# Screening crystals that contain titanium by density

Of 11 crystals that contain titanium, we looked for one with a density of 5.503 g/cm³ to within 0.080 g/cm³, calculating the density with r2SCAN+D3(BJ) in VASP 6.6.1 for one candidate at a time. The mean atomic mass was already known for each candidate and is listed below.

| candidate | mean atomic mass (u) |
|---|---|
| TiPbBr6 (P312) | 91.81 |
| TiTa2MoS8 (Pmm2) | 63.52 |
| HfTiS4 (P2/m) | 59.10 |
| ZrTi2Te2Se4 (C2/m) | 84.23 |
| ZrTiSn3Se10 (Cm) | 85.66 |
| TiWSe2S2 (P3m1) | 75.63 |
| TiSnSe3S (P3m1) | 72.59 |
| Ti2SnS6 (P-31m) | 45.20 |
| TiSn3Se4S4 (P-3m1) | 70.68 |
| TiSn2Se5S (P3m1) | 79.13 |
| TiCl2F2 (Cmmm) | 31.35 |

Among crystals that contain titanium, earlier results had shown that the density was mostly higher where the mean atomic mass was higher. We used this to pick candidates. We started with TiCl2F2, which gave 2.318 g/cm³. Too low: the next choice was ZrTiSn3Se10, whose mean atomic mass was higher at 85.66 u. The result was 5.583 g/cm³. With this result the crystal was identified, and the search was complete.